For Ba2Cu2AsP (P-6m2), we look for the biaxial strain in the (10-10) plane that gives a volume per atom of 23.21 Å³, accepting a deviation of 0.10 Å³. The runs are done with VASP at the r2SCAN level. Keep in mind that calculations are possible at -3, -1.5, 0, +1.5 and +3 % and at no other settings.

The first run, at 0 %, gives 24.24 Å³. Known from physics: stretching a crystal usually gives it more volume. With the current value too high, the search moves to -1.5 % and obtains 23.73 Å³. The last two runs, joined by a straight line, point to roughly -3.0 %. At -3 %, the nearest setting available, the result is 23.24 Å³. With this, the target of 23.21 Å³ is met within the tolerance, and the search stops.